Task: among 11 crystals of two elements, find one with an effective electron mass of 0.20 mₑ, within 0.03 mₑ. The effective electron mass is calculated one candidate at a time with SCAN in VASP.

Below, the band gap of each candidate, taken from earlier calculations.

```
candidate  structure  band gap (eV)
CdS         wurtzite            1.6
SiO2        I4_1/amd            7.2
ZrO2        I4_1/amd            4.5
GaN         wurtzite            2.2
HfO2          Pca2_1            4.9
SiO2          P6_222            6.2
BeS2            Cccm            1.5
MgS         wurtzite            4.2
ZnS         wurtzite            2.8
SiS2          P3_221            2.9
HfO2            Pbcn            5.3
```

For crystals of two elements, a larger band gap has mostly come with a larger effective electron mass in earlier results, and the choice uses this. Starting with ZrO2 gives 0.64 mₑ. Too high. A crystal with a smaller band gap comes next: SiS2, at 2.9 eV. It gives 0.55 mₑ. Above target, so CdS is chosen for its smaller band gap of 1.6 eV. It yields 0.15 mₑ. The last result is below the target, so the search moves to a larger band gap. GaN, with 2.2 eV, gives 0.18 mₑ. This is the crystal that was looked for.